Setting the transverse strain of CdBiClO2 (P2_1/m) through the strain along [001] under uniaxial stress

For CdBiClO2 (P2_1/m), find the strain along [001] under uniaxial stress that gives a transverse strain of −0.195 %, within 0.030 %. Method MACE-MPA-0+D3(BJ), program MACE. The settings are limited to -1, -0.5, +0.5 and +1 %.

Beginning at −1 %: 0.344 %.

The value is too high. Since a crystal that is stretched in one direction usually shrinks across it, the next setting is +0.5 %, which gives −0.176 %.

This is within tolerance, and the search ends after two runs.